Band gap of H2O (I4_1/amd) as a function of biaxial strain in the (001) plane

This run series determines the biaxial strain in the (001) plane at which the band gap of H2O (I4_1/amd) reaches 5.151 eV, within 0.006 eV. Each run is an LDA calculation in GPAW. Structure relaxation was done in a separate step with PBE+D3(BJ). Only the settings -1, -0.5, 0, +0.5 and +1 % are available for runs.

At 0 %, the first run gives 5.113 eV. Since the value is too low, the setting has to change. Which way to change it is unknown after one run. The run at +0.5 % gives 5.080 eV. The linear estimate through the two latest points is -0.58 %. Rounded to an available setting, this is -0.5 %. The calculation there gives 5.147 eV. This value lies within the tolerance. The search is complete after three runs.